We want the share of Al replaced by Ga at which MgAl2O4 (spinel) has a lattice parameter a of 8.047 Å, within 0.010 Å. To find it, runs are made with LDA in SIESTA 5.4.2. A run may be requested at 0, 25, 50, 75 and 100 %, but not at any other setting.

The first run, at 75 %, gives 8.267 Å. That is too high, and one run does not show which way to go, so a second run is made at 25 %. It gives 8.127 Å. We are closer but not yet there. A run further on, at 0 %, yields 8.054 Å. This is within the tolerance of the target, and the search is complete.